Which of 12 crystals that contain indium has a mean nearest-neighbour distance of 2.56 Å, within 0.02 Å? We calculated the mean nearest-neighbour distance for one candidate at a time with PET-OMat-S in UPET 0.3.1.

The table lists the known mean atomic mass of every candidate.

| candidate | structure | mean atomic mass (u) |
|---|---|---|
| ScGaIn2N4 | Cmmm | 50.0 |
| In2BSbP2 | I4mm | 70.7 |
| Al2In3P5 | R3m | 55.3 |
| InAuPdPt | Pmm2 | 153.3 |
| ScNbInC | P-6m2 | 66.2 |
| ScIn3B2N6 | Cm | 41.3 |
| In2PN | P4/mmm | 68.7 |
| GaIn4As5 | Imm2 | 90.4 |
| In4CdP4S | R3m | 72.8 |
| Ti2In5 | P4/mbm | 95.7 |
| In3BAs4 | Pm | 81.9 |
| Sr3Zr3In2C2 | P-4m2 | 79.0 |

The choice is guided by earlier results for crystals that contain indium: in these, a higher mean atomic mass usually comes with a larger mean nearest-neighbour distance.

We began with Ti2In5, which gives 3.00 Å. The result is above the target, so we moved to ScGaIn2N4, whose mean atomic mass is lower at 50.0 u. It gives 2.24 Å. A linear estimate from the last two points suggests a mean atomic mass near 69.2 u. The closest remaining candidate is In2PN, at 68.7 u, giving 2.58 Å. This is the crystal sought, so the search ends here.